Goal: among 10 crystals that contain germanium, find one whose minimum direct gap is 5.4 eV, allowing 0.1 eV either way. We run rSCAN in GPAW for one candidate at a time. The structures used here come from an earlier relaxation with PBE. For each candidate the mean atomic mass is already available:

| candidate | mean atomic mass (u) |
|---|---|
| SiGe (Pmma) | 50.36 |
| HfGeO4 (Cmmm) | 52.52 |
| ZrGeSn2O8 (I-4) | 44.11 |
| Si14GeC (P-42m) | 29.86 |
| Si6GeSn (P-42m) | 44.98 |
| Si3GeO8 (C2) | 23.74 |
| TiGe (zinc blende) | 60.25 |
| Si3GeC4 (P3m1) | 25.62 |
| Si3Ge (R3m) | 39.22 |
| SiGe2SnO8 (C2) | 35.00 |

Earlier results for crystals that contain germanium show that those with a higher mean atomic mass mostly have a smaller minimum direct gap. We use that to pick the next candidate. The first candidate is HfGeO4, and its minimum direct gap comes out as 2.0 eV. Too low, so the next candidate should have a lower mean atomic mass. We take Si3GeC4 (25.62 u) and get 3.0 eV. Since that falls short, we go for a lower mean atomic mass. Si3GeO8, with a mean atomic mass of 23.74 u, gives 5.3 eV. So this crystal matches within the tolerance, and the search stops here.